I search 12 crystals of space group P2_1 for an effective hole mass of 2.6 mₑ, within 0.1 mₑ, calculating each candidate in turn with PBEsol in GPAW 26.7.0.

I list below the known band gap of the candidates, as obtained in earlier calculations.

```
candidate   band gap (eV)
In4Se3S              0.43
SiCO4                6.30
Na5InSe2S2           1.69
Mg2SiGeN4            3.44
HfSnS4               0.78
Co2SbAsS2            0.50
TiGeN2O              2.51
SiAsPO7              3.20
Na5AlSe2S2           2.33
Co2SbAsSe2           0.42
YTaO4                3.08
Na5YSe2S2            2.47
```

The choice follows what earlier results show for crystals of space group P2_1, namely that the effective hole mass tends to rise with the band gap. The search begins with SiAsPO7. Its effective hole mass is 2.4 mₑ. That is too low, so I take a crystal with a larger band gap next: Mg2SiGeN4, whose band gap is 3.44 eV. It gives 1.6 mₑ. The rule of thumb fails for Mg2SiGeN4: its result is further from the target. So the band gap does not settle it, and I keep searching. Since the result is too low, I moved to SiCO4, whose band gap is larger at 6.30 eV. The result is 2.5 mₑ. That matches the target of 2.6 mₑ within the tolerance, and I stop after three runs.